Here, 12 crystals of space group Immm that contain nickel are candidates, and the task is to find one whose mean nearest-neighbour distance is 2.50 Å, within 0.01 Å. Mean nearest-neighbour distance is calculated for each in turn with MACE-MPA-0 in MACE. The table lists the mean atomic mass of each candidate, which is already known.

| candidate | mean atomic mass (u) |
|---|---|
| Co2Ni3Si10 | 38.3 |
| CoNi4Si10 | 38.3 |
| Co5NiPt2 | 92.9 |
| MnCo5NiPt | 75.4 |
| Fe2Ni3 | 57.6 |
| Co3Ni2Si10 | 38.3 |
| CoNi5Pt2 | 92.8 |
| Co2NiSi6 | 38.3 |
| NiPd2Si6 | 48.9 |
| Ni2Pd | 74.6 |
| Co4NiSi10 | 38.4 |
| NiRu2Si6 | 47.7 |

The choice is guided by earlier results for crystals of space group Immm that contain nickel: those with a higher mean atomic mass mostly have a larger mean nearest-neighbour distance.

Starting with NiPd2Si6, the mean nearest-neighbour distance comes out as 2.39 Å.

Too low. Next comes Ni2Pd, whose mean atomic mass is higher at 74.6 u, and it gives 2.56 Å.

Since the result is too high, Fe2Ni3 is chosen for its lower mean atomic mass (57.6 u). It gives 2.50 Å.

This is within the tolerance of the target, so this crystal is the one sought.